Target: a density of 8.2 g/cm³ ± 0.4 g/cm³ for TaB (Cmcm). Runs with PET-MAD-S 1.6 in UPET 0.3.1 vary the share of Ta replaced by V until the target is met. Runs are possible only at 0, 25, 50, 75 and 100 %.

A run at 50 % opens the search with 10.3 g/cm³. The value is too high. To learn which way it moves, we run at 0 % as well and obtain 14.2 g/cm³. The linear estimate from the last two runs is about 77 %. We run at 75 %, the closest available setting, and get 8.1 g/cm³. With this result inside the tolerance, the search ends. It takes three runs in all.